## Finding the strain along [100] under uniaxial stress that gives Ba2TiSnO6 (Amm2) the wanted minimum direct gap

Problem: at which strain along [100] under uniaxial stress does the minimum direct gap of Ba2TiSnO6 (Amm2) reach 4.033 eV, to within 0.010 eV? We answer this with HSE06 calculations in VASP 6.6.1. We did not relax the structures again, since they had already been relaxed with PBEsol. Keep in mind that calculations are available only at 0, +0.8, +1.6 and +2.4 %, so the answer has to be one of these settings.

A first run at +2.4 % gives 3.958 eV. A value that is too low at an extreme setting leaves only one direction open. Accordingly, +0.8 % was examined next, and it gave 4.122 eV. Fitting a straight line to the last two results suggests +1.67 %. Rounding to the nearest available setting, we run +1.6 % and get 4.038 eV. The run at +1.6 % gives 4.038 eV and meets the target of 4.033 eV, after three runs.